Which of 11 crystals that contain niobium has a mean nearest-neighbour distance of 2.1160 Å, to within 0.0200 Å? To answer this, the mean nearest-neighbour distance is calculated for one candidate at a time, with r2SCAN+rVV10 in the unnamed code.

The table below gives the mean atomic mass of each candidate, which is known in advance.

| candidate | mean atomic mass (u) |
|---|---|
| NbN (WC type) | 53.5 |
| Nb2Si3C5 (Imm2) | 33.0 |
| NbAlO4 (C2/m) | 30.6 |
| ScNb2VB4 (Cm) | 40.6 |
| Nb2V2CN3 (P4mm) | 42.7 |
| ZrNbPb2O6 (Fm-3m) | 69.5 |
| NbW3Te4Se4 (P3m1) | 122.6 |
| SrMgNb2Pb2O9 (P-3m1) | 57.1 |
| Ca4TaNbAl2O12 (I4/mmm) | 34.0 |
| LaNbAlPbO6 (P4_2/mmc) | 56.2 |
| Hf3NbS8 (P-3m1) | 73.7 |

Earlier results for crystals that contain niobium show that those with a higher mean atomic mass mostly have a larger mean nearest-neighbour distance. This guides the choice of the next candidate. First, LaNbAlPbO6 is calculated, giving 2.0867 Å. Since the value falls short of the target, the next candidate should have a higher mean atomic mass. This is SrMgNb2Pb2O9, at 57.1 u, which yields 2.1255 Å. This is the crystal that was sought, so the search stops after two runs.